## Locating a crystal with a specified product of resistivity and mean free path among crystals of space group Pmn2_1

This workflow searches 10 crystals of space group Pmn2_1 for a product of resistivity and mean free path of 14.175 ×10⁻¹⁶ Ω m², accepting results within 0.300 ×10⁻¹⁶ Ω m². Each candidate is calculated in turn with PBEsol in the unnamed plane-wave code.

Values of volume per atom from earlier calculations are available for all candidates:

```
candidate	volume per atom (Å³)
AuSnSb	25.3
PtSnSb	23.1
HfTiN	13.6
VWC	11.4
NiSnSb	20.3
TiWN	11.8
WMoC	12.2
CuSnSb	22.2
ZrTiN	13.9
NbWC	12.9
```

In earlier results for crystals of space group Pmn2_1, crystals whose volume per atom is larger mostly have a product of resistivity and mean free path that is larger as well. This trend steers the search. For the first candidate, PtSnSb, the result is 18.297 ×10⁻¹⁶ Ω m². The result lies above the target. We therefore move to a smaller volume per atom and try ZrTiN (13.9 Å³), which gives 14.009 ×10⁻¹⁶ Ω m². That matches the target within the tolerance, and the search stops.